Here is how I searched the 11 crystals that contain oxygen for one with a minimum direct gap of 3.632 eV, to within 0.200 eV. Each minimum direct gap was calculated separately with LDA in ABINIT 10.8.3. I should add that the structures used here had already been relaxed with r2SCAN. For every candidate the mean atomic mass was already available, as the table below shows.

| candidate | mean atomic mass (u) |
|---|---|
| Ca4As2O (I4/mmm) | 46.6 |
| Hf2N2O (I4/mmm) | 80.2 |
| HfSn3O8 (I-42m) | 55.2 |
| SiO2 (P3_221) | 20.0 |
| TiSiO4 (P321) | 23.3 |
| HfGeO4 (P-4m2) | 52.5 |
| K2TaNbO6 (Fm-3m) | 44.8 |
| ZrSeO (P4/nmm) | 62.1 |
| SiO2 (P3_121) | 20.0 |
| Rb2NbSbO6 (Fm-3m) | 48.2 |
| Ca4Bi2O (I4/mmm) | 84.9 |

The choice was guided by earlier results for crystals that contain oxygen, where those with a higher mean atomic mass mostly have a smaller minimum direct gap.

1. For HfSn3O8, the first one I calculated, the result was 1.913 eV.
2. This was too low, which called for a lower mean atomic mass. I chose Ca4As2O at 46.6 u, and the result was 1.326 eV.
3. Against expectation, the value for Ca4As2O drifted away from the target, a sign that the mean atomic mass is not all that matters. I went on searching. To bring the value up, the next candidate needed a lower mean atomic mass, so I took SiO2 (P3_221) (20.0 u), which gave 6.039 eV.
4. Being too high, the result pointed to a crystal with a higher mean atomic mass. That was K2TaNbO6, at 44.8 u, with a result of 1.751 eV.
5. Since the result was below the target, I moved to TiSiO4, with a lower mean atomic mass of 23.3 u, and got 3.692 eV.

This is therefore the crystal the search was meant to find, reached after five runs.